## MoN (NiAs type): setting the density by strain along [0001] under uniaxial stress

This section looks for the strain along [0001] under uniaxial stress that brings the density of MoN (NiAs type) to 9.324 g/cm³ within 0.009 g/cm³. Each run is a PBEsol calculation in VASP. The settings we are able to run are -2.4, -1.2, 0, +1.2 and +2.4 %, and no others.

At 0 %, our first calculation gives 9.345 g/cm³. It helps to remember that stretching a crystal usually lowers its density. Our value is too high, so +1.2 % is the next setting on the right side, and it gives 9.300 g/cm³. The search ends without a match. The results for 0 % and +1.2 %, which sit next to each other, bracket the target of 9.324 g/cm³, yet both miss it by more than the tolerance. 0 % is closer, at 9.345 g/cm³, and a linear estimate puts the target at about +0.6 %.